Problem: at which pressure does the lattice parameter c of NbSO (Cmmm) reach 3.1306 Å, within 0.0020 Å? I answer this with LDA calculations in SIESTA 5.4.2. I can only carry out calculations at 0, 3, 6 and 9 GPa and at no other setting.

I start at 0 GPa, which gives 3.1582 Å. 3 GPa is the next setting I try, because the value is too high and pressure usually shortens the lattice parameters. It yields 3.1445 Å. A linear estimate from the last two runs puts the target at about 6.0 GPa. I use the nearest setting, 6 GPa, and obtain 3.1314 Å. I am now within the tolerance of the target and stop after three runs.

Here is the full list of runs, kept in the order I ran them.

| pressure (GPa) | c (Å) |
|---|---|
| 0 | 3.1582 |
| 3 | 3.1445 |
| 6 | 3.1314 |